# Selecting from crystals that contain selenium by volume per atom

PET-OMat-S calculations in UPET, one candidate at a time, are used to find which of 16 crystals that contain selenium reaches a volume per atom of 37.17 Å³ within 0.60 Å³.

The table gives the known mean atomic mass of every candidate.

| candidate | structure | mean atomic mass (u) |
|---|---|---|
| Hg3PbTe2Se2 | R3m | 153 |
| Cd5Hg3SeS7 | R3m | 92 |
| CuAgAs2Se2 | Pmn2_1 | 80 |
| ZnCd3HgSe5 | Cm | 100 |
| Cs5KZnSe4 | Cc | 99 |
| Zn2HgSe2S | I-4m2 | 87 |
| BaSe | rock salt | 108 |
| Mg3TeSeS | P3m1 | 52 |
| Hg3TeSe2 | P3m1 | 148 |
| NaLi2HfCuSe4 | P-42m | 66 |
| InCuSe2 | R3m | 84 |
| HgPbTeSe | P3m1 | 154 |
| MgPb5Te3Se3 | P3m1 | 140 |
| Mg2TeSe | P4/mmm | 64 |
| Sn2Pb3Te4Se | R3m | 145 |
| Ca2TeSe | P-6m2 | 72 |

Among crystals that contain selenium, a higher mean atomic mass has mostly gone with a larger volume per atom in earlier results, and this guides the search. The calculation begins with Mg3TeSeS and yields 27.92 Å³. The value is too low. BaSe, with a higher mean atomic mass (108 u), gives 37.38 Å³. This crystal meets the target of 37.17 Å³, ending the search after two runs.